Finding the biaxial strain in the (0001) plane at which Sc2AlIn2N5 (R3m) reaches a set minimum direct gap

At which biaxial strain in the (0001) plane does the minimum direct gap of Sc2AlIn2N5 (R3m) reach 1.61 eV, within 0.01 eV? We answer this with PBEsol calculations in Quantum ESPRESSO. Only the settings -0.8, 0, +0.8 and +1.6 % are available, so the search is limited to these values.

Run one is at +0.8 %. It gives 1.56 eV. That is too low. One run does not show which way to go, so a second run follows at -0.8 %. It gives 1.45 eV.

Following a straight line through the two latest results, the target should lie near +1.53 %. The run at +1.6 %, the nearest setting, gives 1.61 eV. That result is close enough to the target of 1.61 eV, and we stop after three runs.